To find, among 13 crystals that contain tantalum, the one with a formation energy of -0.97 eV/atom, within 0.04 eV/atom, I calculated the candidates one by one using PET-OMAD-S in UPET. From earlier calculations, the volume per atom of each candidate is already known, as the table below shows.

| candidate | structure | volume per atom (Å³) |
|---|---|---|
| TaNb | CsCl type | 17.607 |
| TiTa3C4 | P4/mmm | 10.705 |
| TaNb2Ru3 | P4/mmm | 15.494 |
| HfTaV2Ge2 | P4mm | 15.464 |
| TaMoN2 | P-3m1 | 10.213 |
| TaIr | P4/mmm | 15.611 |
| TiTaWC | P-6m2 | 13.854 |
| Ta4Ge3 | R3m | 16.781 |
| TiTaRh6 | Fm-3m | 13.944 |
| Ta3NbSi4C8 | I-4m2 | 12.181 |
| Ta3CN2 | Imm2 | 11.473 |
| Sc2TaNbN4 | P3m1 | 10.623 |
| Ti6Ta5NbAl12 | I4/mmm | 16.066 |

In earlier results for crystals that contain tantalum, the ones with a larger volume per atom mostly have a higher formation energy too, so I picked candidates with that in mind.

The search began with TaNb2Ru3, at -0.22 eV/atom. To bring the value down, the next candidate needed a smaller volume per atom, so I took Ta3CN2 (11.473 Å³), which gave -0.98 eV/atom. That matches -0.97 eV/atom, so this crystal is the one the search was after.